For LaNbAlPbO6 (F-43m), the aim is a volume per atom of 12.364 Å³, within 0.010 Å³. The biaxial strain in the (111) plane is varied, and each setting is calculated with PET-OMat-S in UPET 0.3.1. Runs can be carried out at -1, 0, +1 and +2 %, and at no other setting.

At +2 %, the first calculation gives 12.648 Å³. The value so far is too high. It is known that stretching a crystal usually gives it more volume. The next run therefore uses 0 %, which gives 12.438 Å³. Drawing a straight line through the two latest points places the target near -0.7 %. The run is made at -1 %, the nearest available setting, and gives 12.361 Å³. This result is within the tolerance. No further run is needed.